**Search among crystals of space group P-42_1m for a chosen effective hole mass**

The aim is to find, among 13 crystals of space group P-42_1m, a crystal whose effective hole mass is 7.900 mₑ to within 0.060 mₑ. The effective hole mass was computed with r2SCAN in VASP 6.6.1, one candidate at a time.

For each candidate, the minimum direct gap is already known from earlier calculations, as listed below.

| candidate | minimum direct gap (eV) |
|---|---|
| TiGeO4 | 1.966 |
| SnSiO4 | 2.861 |
| WSe3 | 1.114 |
| Ba2CdGe2O7 | 3.597 |
| HfSnO4 | 3.352 |
| HfSiO4 | 3.715 |
| ZrGeO4 | 3.158 |
| HfTiO4 | 2.841 |
| ZrHfO4 | 4.306 |
| Ba2MgGe2O7 | 4.474 |
| Ba2ZnGe2O7 | 3.905 |
| HfGeO4 | 3.208 |
| GeSnO4 | 1.778 |

Earlier results for crystals of space group P-42_1m show that those with a larger minimum direct gap mostly have a larger effective hole mass. We use this to guide the choice of candidates. We started with Ba2ZnGe2O7, which gives 3.086 mₑ. This is below the target, so we turned to Ba2MgGe2O7, whose minimum direct gap of 4.474 eV is larger. Its result is 7.865 mₑ. With this result, the crystal is identified after two runs.